Using PBEsol in the unnamed code, the estimated Vickers hardness is calculated for one candidate after another, in order to find which of 8 crystals that contain gallium reaches 7.73 GPa within 0.20 GPa. The values of bulk modulus from earlier calculations are collected in the following table.

| candidate | structure | bulk modulus (GPa) |
|---|---|---|
| AlGa2N3 | Imm2 | 192.6 |
| AlGa3Sb4 | P-4m2 | 52.6 |
| GaIn4P5 | R3m | 69.1 |
| Al2GaB3P6 | P3m1 | 110.0 |
| GaAlSb2 | R3m | 52.7 |
| Ga3SbAsP | Imm2 | 66.5 |
| Ga7As6P | R3 | 71.5 |
| AlGa4Sb5 | I-4m2 | 52.1 |

Earlier results for crystals that contain gallium show that those with a higher bulk modulus mostly have a higher estimated Vickers hardness. This guides the choice of candidates.

The first candidate is GaIn4P5, whose estimated Vickers hardness comes out as 5.21 GPa.

As the value falls short of the target, the next candidate should have a higher bulk modulus. This is Al2GaB3P6, at 110.0 GPa, which gives 10.87 GPa.

A straight line through the last two results puts the target at a bulk modulus of about 87.3 GPa. Of the crystals left, Ga7As6P comes nearest, with 71.5 GPa. It gives 6.73 GPa.

The search therefore ends without a match. On the evidence of the results so far and the rule that guided the search, the wanted crystal should have a bulk modulus between 71.5 GPa and 110.0 GPa, yet none of the untried candidates falls within that interval. The closest value obtained was that of Ga7As6P, at 6.73 GPa.